The aim is to find a crystal among 8 crystals of space group P4bm whose minimum direct gap is 3.927 eV, accurate to 0.040 eV. Candidates are run one at a time with PBE in Quantum ESPRESSO 7.5.

The table below gives the mean atomic mass of each candidate, which is already known.

| candidate | mean atomic mass (u) |
|---|---|
| Y3Si6N11 | 29.5 |
| Sr2HfSi2O8 | 41.4 |
| Sr2ZrSi2O8 | 34.7 |
| Ba2HfSi2O8 | 49.0 |
| Sr2Si2GeO8 | 33.2 |
| Ba2TiSi2O8 | 39.0 |
| Ba2ZrSi2O8 | 42.3 |
| Sr2TiSi2O8 | 31.3 |

Among crystals of space group P4bm, a higher mean atomic mass has mostly gone with a larger minimum direct gap in earlier results. We use this to choose the next candidate.

A first calculation, for Y3Si6N11, yields a minimum direct gap of 3.097 eV.

Too low, then, so we look for a higher mean atomic mass and pick Sr2HfSi2O8 (41.4 u). The result is 3.903 eV.

That matches the target of 3.927 eV, and the search stops after two runs.